PBEsol calculations in VASP 6.6.1, one candidate at a time, seek an electronic permittivity of 2.601 (within 0.100) among 11 crystals of space group R-3m that contain chlorine. The minimum direct gap of each candidate is known from earlier calculations:

| candidate | minimum direct gap (eV) |
|---|---|
| KICl2 | 2.436 |
| Na5BrCl4 | 4.135 |
| Sr2NCl | 1.774 |
| K5ICl4 | 3.533 |
| NaAgCl2 | 2.480 |
| Li2HCl | 3.896 |
| Ca2PCl | 1.635 |
| Sr2BN2Cl | 2.929 |
| Ca2AsCl | 1.397 |
| K4BrCl3 | 4.536 |
| Ca2NCl | 2.239 |

The choice is guided by earlier results for crystals of space group R-3m that contain chlorine: where the minimum direct gap is larger, the electronic permittivity is mostly lower.

1. Starting with Ca2AsCl gives 6.145.
2. Too high. Next is K4BrCl3, whose minimum direct gap is larger at 4.536 eV, giving 2.449.
3. A straight line through the last two points calls for a minimum direct gap of about 4.407 eV. Na5BrCl4, whose minimum direct gap is 4.135 eV, comes nearest and gives 2.651.

This crystal meets the target 2.601 within the tolerance and ends the search after three runs.